Calculations with PET-OMAD-S, performed in UPET, are used to determine the pressure at which CaC2 (I4/mmm) attains a volume per atom of 14.317 Å³, within 0.070 Å³. The admissible settings for a run are limited to 0, 2, 4, 6 and 8 GPa.

The search begins at 0 GPa, where the result is 15.412 Å³. At this stage the result was too high. It is known that pressure lowers the volume per atom. Accordingly, the search moved to 4 GPa, where the calculated value was 14.475 Å³. Since the last step moved toward the target without reaching it, the setting is taken further, to 6 GPa, giving 14.106 Å³. The search ended without a matching setting. The results for 4 GPa and 6 GPa, adjacent among the available settings, bracket the target of 14.317 Å³, yet both lie outside the tolerance. The nearest result, 14.475 Å³, belongs to 4 GPa, and a straight line between the two results reaches the target at approximately 4.9 GPa.